Calculations with PBE in VASP 6.6.1, done one candidate at a time, are used to find which of 9 crystals that contain caesium has a refractive index of 1.961 within 0.020. The table lists the band gap for each candidate, known from earlier calculations.

```
candidate           band gap (eV)
Cs2TiCl6 (Fm-3m)            2.259
Cs2NaYCl6 (Fm-3m)           5.111
CsTlBr2 (P-3m1)             3.144
CsBr (CsCl type)            4.237
Cs2GaAgF6 (Fm-3m)           2.661
Cs4I3Br (Im-3m)             3.738
Cs3Sb2I9 (P-3m1)            1.553
Cs3ClO (P6_3/mmc)           1.741
Cs2Na2TeS (P2_1/m)          2.047
```

Earlier results for crystals that contain caesium show that those with a larger band gap mostly have a lower refractive index. This guides the choice among the candidates.

Cs2Na2TeS comes first. Its refractive index is 2.032. Since the result exceeds the target, Cs2GaAgF6 follows, its band gap being larger at 2.661 eV. The result is 1.607. Joining the two latest results by a straight line points to a band gap of roughly 2.150 eV. Cs2TiCl6, with 2.259 eV, is nearest among those left and yields 1.723. For a target of 1.961, the results and the search rule narrow the band gap to the range from 2.047 eV to 2.259 eV. No remaining candidate lies in that range. The nearest value found belongs to Cs2Na2TeS: 2.032.